The goal is the pressure at which Ba2CdWO6 (Fm-3m) has a maximum zone-centre phonon frequency without LO shift of 861.51 cm⁻¹, to within 4.00 cm⁻¹. Each run uses PBEsol in VASP. The choice of setting is limited to 0, 3, 6 and 12 GPa.

The first setting tried is 12 GPa. It yields 914.31 cm⁻¹. The result is too high, and the first run sat at the edge of the range. So only one direction is left. Running 6 GPa gives 878.10 cm⁻¹.

A linear estimate from the last two points gives about 3.3 GPa. We run the closest available setting, 3 GPa, and get 859.83 cm⁻¹. The target is 861.51 cm⁻¹, and this result lies within the tolerance. We stop here.